One candidate at a time, PBEsol calculations in GPAW 26.7.0 are used to find which of 13 crystals that contain silicon reaches a minimum direct gap of 4.98 eV, to within 0.20 eV. Relaxation of the structures had been done with LDA in advance.

For every candidate the mean atomic mass is known beforehand. It is given below.

| candidate | mean atomic mass (u) |
|---|---|
| Mg2SiGeN4 (Pc) | 25.7 |
| MgSiO3 (C2/m) | 20.1 |
| SiO2 (P6_222) | 20.0 |
| SnSiO4 (P-6m2) | 35.1 |
| Si3SnO8 (C2/m) | 27.6 |
| Si3GeO8 (R3m) | 23.7 |
| SnSiO3 (Amm2) | 39.0 |
| SiS2 (I-42d) | 30.7 |
| ZrSiO4 (Cmmm) | 30.6 |
| Ti3SiC4 (P-43m) | 27.5 |
| SiO2 (P4_32_12) | 20.0 |
| Si3SnO8 (R3m) | 27.6 |
| ZrSiGe2O8 (C2/m) | 32.7 |

Earlier results for crystals that contain silicon show that those with a higher mean atomic mass mostly have a smaller minimum direct gap. This trend, which holds for crystals that contain silicon, was used to guide the choice.

The first candidate is SiO2 (P4_32_12). Its minimum direct gap comes out as 5.71 eV. Too high. Next is Si3GeO8, whose mean atomic mass is higher (23.7 u). Result: 4.91 eV. This result meets the target of 4.98 eV, so the crystal sought has been found, after two runs.